The search covers 13 films with (010) faces for an ionisation energy of 4.90 eV, within 0.10 eV. Each candidate is run separately with PBEsol in Quantum ESPRESSO 7.5.

The band gap of every candidate is known from earlier calculations and listed below.

```
candidate,crystal structure,film,band gap (eV)
YScN2(010),C2/m,8.3 Å,0.27
Ge3SnTe4(010),Cm,4.2 Å,0.37
GaBSO2(010),Ima2,9.0 Å,1.11
SiGeAs2O(010),Cc,6.3 Å,0.87
Na3In2CoO6(010),C2/m,4.7 Å,0.29
HfO2(010),P2_1/c,7.8 Å,1.85
K3Na2Cl5(010),Immm,12.1 Å,4.96
Si7Sn(010),Cmm2,"9.5 Å, H-capped",0.54
Cd3HgTe4(010),Cm,11.5 Å,1.16
GaIn2P3(010),Imm2,12.1 Å,1.12
Mg3Zn2O5(010),Immm,6.4 Å,2.43
MnCd2S3(010),Imm2,6.0 Å,0.76
ZrTiO4(010),P2_1/m,5.4 Å,3.47
```

Earlier results for films with (010) faces show that a larger band gap mostly goes with a higher ionisation energy, which guides the choice.

First candidate: Ge3SnTe4(010), with an ionisation energy of 4.39 eV. The result is too low. Next comes GaBSO2(010), whose band gap is larger (1.11 eV). It gives 6.29 eV. A straight line through the last two results puts the target at a band gap of about 0.57 eV. Of those left, Si7Sn(010) comes nearest (0.54 eV) and gives 4.43 eV. From the last two results, a straight line points to a band gap near 0.68 eV. MnCd2S3(010) is nearest among those left, with 0.76 eV, and gives 4.90 eV. With this result the search has found its crystal, after four runs.